This page follows a search among 11 crystals that contain caesium for a band gap of 5.2 eV, within 0.1 eV. Each candidate gets its own HSE06@PBE calculation in GPAW. We take the structures from an earlier relaxation with PBEsol.

The following table gives the mean atomic mass, known in advance, for each candidate.

| candidate | mean atomic mass (u) |
|---|---|
| Cs3BiSbBr9 (P3m1) | 103 |
| Cs2HF (R-3m) | 71 |
| Cs5RbO6 (Imm2) | 71 |
| CsLaO2 (P6_3/mmc) | 76 |
| CsMgBr3 (P6_3/mmc) | 79 |
| CsCSN (Pbcm) | 48 |
| CsKHfF6 (P3m1) | 52 |
| Cs2HgI4 (P2_1) | 139 |
| Cs2LiBiCl6 (Fm-3m) | 69 |
| Cs4ZrHfBr12 (R-3m) | 98 |
| CsRb3Se6 (Cm) | 86 |

Among crystals that contain caesium, a higher mean atomic mass mostly goes with a smaller band gap, according to earlier results. This guides which candidate we try.

First comes Cs5RbO6, with a result of 3.4 eV. The result is too low. Next comes CsCSN, whose mean atomic mass is lower at 48 u, and it yields 5.2 eV. That makes this crystal the one we want, and we stop here.